Setting the density of NiPdO2 (R-3m) by varying the biaxial strain in the (0001) plane

Using HSE06 in the unnamed code, we search for the biaxial strain in the (0001) plane at which the density of NiPdO2 (R-3m) equals 7.844 g/cm³, give or take 0.010 g/cm³. Since calculations could be done at -1, -0.5, 0, +0.5 and +1 % only, the question must be answered among these values.

The first run, at 0 %, gives 7.781 g/cm³. With the value too low, the relevant fact is that stretching a crystal usually lowers its density. Accordingly the next run uses −1 %, giving 7.896 g/cm³. From a straight line through the two latest points, the target should lie at roughly −0.55 %. A run at −0.5 %, the nearest setting to this, yields 7.838 g/cm³. Since this is within the tolerance of the target value, the search is complete after three runs.

Here, in the order they were made, are all the runs discussed above.

```
strain (%)	density (g/cm³)
0	7.781
-1	7.896
-0.5	7.838
```